## Dependence of the density of Co4Si3Ge (P2_1) on pressure

Target: density of Co4Si3Ge (P2_1) equal to 7.32 g/cm³ (tolerance 0.02 g/cm³). Varied: pressure. Method: PBE, the unnamed code. The data set contains runs at 0, 2.5, 5, 7.5 and 10 GPa and at no other settings.

The search starts at 0 GPa, which gives 7.24 g/cm³.

Value so far: too low. Physically, pressure raises the density. The search therefore moves to 2.5 GPa, with the result 7.33 g/cm³. That lies within the tolerance, so no further runs are made.